This section shows how to search a set of 12 crystals of space group P4/mmm for a longitudinal speed of sound of 5.640 km/s, within 0.200 km/s. The longitudinal speed of sound of each candidate is calculated in turn with PET-MAD-S 1.6 in UPET 0.3.1.

The table below lists the mean nearest-neighbour distance of each candidate, as known from earlier calculations.

| candidate | mean nearest-neighbour distance (Å) |
|---|---|
| TaNbGe2 | 2.6110 |
| LaYSb2 | 3.1941 |
| Ba2VInO6 | 2.1284 |
| TaVCN | 2.1442 |
| VMoC2 | 2.1347 |
| Al5RuW2 | 2.6802 |
| Mg3BN3 | 1.7526 |
| NbVC2 | 2.1732 |
| TaAl6Cu | 2.7388 |
| LiSb | 3.1046 |
| TiInN2 | 2.2201 |
| BaHfZn2 | 2.9632 |

Earlier results for crystals of space group P4/mmm show that those with a larger mean nearest-neighbour distance mostly have a lower longitudinal speed of sound. We use this trend to guide our choice.

We begin with VMoC2. Its longitudinal speed of sound comes out as 7.950 km/s.

The result exceeds the target. Following the rule of thumb, we move to a larger mean nearest-neighbour distance and calculate TaAl6Cu, whose mean nearest-neighbour distance is 2.7388 Å. The result is 5.791 km/s.

With this result we have found the crystal we were looking for, and no further candidates need to be examined.